We want to find, among 9 sheets that contain titanium, one with an ionisation energy of 6.5 eV (within 0.1 eV). Each candidate is calculated in turn using HSE06 in VASP. Before these calculations, the structures had been relaxed with a different method, PBE+D3(BJ). The table below lists the band gap of each candidate, as known from earlier calculations.

| candidate | form | band gap (eV) |
|---|---|---|
| TiSe2 | parallel, Se over Se | 1.1 |
| TiBrN | single layer | 1.6 |
| TiS2 | single layer | 0.6 |
| HfTiN2Cl2 | single layer | 2.2 |
| Hf3TiS8 | 3 layers | 1.4 |
| TiIrBr6 | single layer | 2.5 |
| Hf2TiSnS8 | single layer | 1.3 |
| HfTiS4 | single layer | 1.1 |
| TiS3 | single layer | 1.1 |

For sheets that contain titanium, earlier results show that those with a larger band gap mostly have a higher ionisation energy. That helps decide which candidate to try next.

The first candidate is Hf3TiS8, with an ionisation energy of 6.7 eV.

The value is above the target. A crystal with a smaller band gap is needed, so I took TiSe2 (band gap of 1.1 eV), and it gives 6.5 eV.

This crystal matches the target within tolerance, which ends the search.